The aim is to find, among 10 crystals of space group P-6m2 that contain sulfur, a crystal with a density of 8.9 g/cm³, allowing 0.2 g/cm³. Calculations with PBE+D3(BJ) in the unnamed plane-wave code are done for one candidate after another. The following table gives the mean atomic mass, already available for all candidates.

```
candidate,mean atomic mass (u)
MoSn3S8,59
TaWTe2S2,114
Ga2SeS,63
TaWS4,82
WTeS,114
ReSnS4,72
WMoSe2S2,84
VFeSe2S2,55
TaMo2SnSe6S2,86
NaGaS2,39
```

Earlier results give a useful pointer here: among crystals of space group P-6m2 that contain sulfur, those with a higher mean atomic mass tend, in most cases, to have a higher density as well.

A first calculation on VFeSe2S2 yields 5.3 g/cm³. Since the value is too low, we move to a crystal with a higher mean atomic mass, namely TaMo2SnSe6S2 at 86 u. Its result is 6.9 g/cm³. As the value is too low, the next candidate should have a higher mean atomic mass. For TaWTe2S2, with 114 u, the calculation gives 8.9 g/cm³. The search thus ends with this crystal, which matches the target of 8.9 g/cm³ within the tolerance. In total it took three runs.